Which of 14 crystals of space group P4mm has a Debye temperature of 550 K, within 10 K? To answer this, the Debye temperature was calculated one candidate at a time using MACE-MPA-0 in MACE 0.3.16.

The following table gives the mean atomic mass of each candidate, which was known before the search.

```
candidate   mean atomic mass (u)
CoCuPtMo9                  98.43
K2Ca2SbAs                  59.17
MnAl2Mo3                   66.13
Mn6ZnHgCN                  62.16
VSiGe                      50.55
Mg2ZnCuO4                  30.19
BaCaTi2O6                  36.91
Fe2Ni3Pt3                 109.13
Ni3Ag3Sn2                  92.14
TaCo3Ru3Mo                 94.61
NbAlNiRu                   69.91
Al2NiCuRu2                 63.06
FeNi4Pd2Pt                 87.32
MnCoNi9Pt                  69.77
```

For crystals of space group P4mm, earlier results indicate that a higher mean atomic mass usually goes together with a lower Debye temperature. This helped in deciding which candidate to try.

Starting with Mn6ZnHgCN, the Debye temperature comes out as 431 K.

This is too low, so the next candidate should have a lower mean atomic mass: BaCaTi2O6, with a mean atomic mass of 36.91 u, which gives 450 K.

The value is below the target, so the search moves to a candidate with a lower mean atomic mass. This is Mg2ZnCuO4, whose mean atomic mass is 30.19 u, and it gives 551 K.

Finally, Mg2ZnCuO4 gives 551 K, meeting the target of 550 K after three runs.